A target Young's modulus among crystals that contain aluminium

Which of 8 crystals that contain aluminium reaches a Young's modulus of 131 GPa, within 1 GPa? RPBE calculations in GPAW 26.7.0 test one candidate at a time. Earlier calculations already provide the volumes per atom of the candidates, shown here:

| candidate | structure | volume per atom (Å³) |
|---|---|---|
| Al2SbAs | P-4m2 | 27.345 |
| Al2AsP | R3m | 22.670 |
| Al2GaAs3 | P3m1 | 24.288 |
| Al2InAs3 | P3m1 | 26.047 |
| GaAlSb2 | P-4m2 | 30.909 |
| GaAlAs2 | P-4m2 | 24.387 |
| Al3As2P | P3m1 | 23.146 |
| AlP | rock salt | 16.617 |

The choice is guided by earlier results for crystals that contain aluminium: a larger volume per atom has mostly come with a lower Young's modulus.

The first candidate, Al3As2P, gives 104 GPa.

The result is too low. Next comes AlP, whose volume per atom is smaller (16.617 Å³). It gives 131 GPa.

The result meets the target of 131 GPa, which ends the search with this crystal.